We search 16 crystals that contain zinc for one with a maximum zone-centre phonon frequency without LO shift of 586 cm⁻¹, within 10 cm⁻¹, and calculate the maximum zone-centre phonon frequency without LO shift with PBE+D3(BJ) in GPAW 26.7.0 for one candidate at a time.

The table shows the mean nearest-neighbour distance of every candidate, taken from earlier calculations.

\begin{tabular}{lr}
\hline
candidate & mean nearest-neighbour distance (Å) \\
\hline
ZnCdAsI (R3m) & 2.538 \\
ZnCdSe2 (P3m1) & 2.500 \\
ZnSiN2 (R3m) & 1.783 \\
ZnO (P4/nmm) & 2.010 \\
ZnBeTeSe (P3m1) & 2.328 \\
ZnHgS2 (P3m1) & 2.385 \\
MgZnAsI (P3m1) & 2.557 \\
NaZn3 (Cu3Au type) & 2.875 \\
Zn2NCl (P3m1) & 2.051 \\
ZnCdAsI (P3m1) & 2.594 \\
ZnCd2I6 (P-3m1) & 2.947 \\
Zn2PI (R3m) & 2.403 \\
ZnCdAsBr (R3m) & 2.505 \\
Zn2SeS (P-4m2) & 2.366 \\
Zn2BrN (P3m1) & 2.089 \\
Zn2PBr (P3m1) & 2.365 \\
\hline
\end{tabular}

The search relies on earlier results for crystals that contain zinc, in which a larger mean nearest-neighbour distance mostly comes with a lower maximum zone-centre phonon frequency without LO shift.

Our first calculation, for Zn2PBr, yields a maximum zone-centre phonon frequency without LO shift of 354 cm⁻¹.

We are below the target and move to a smaller mean nearest-neighbour distance: Zn2NCl, at 2.051 Å, yields 585 cm⁻¹.

With this result the crystal matches 586 cm⁻¹, and the search stops after two runs.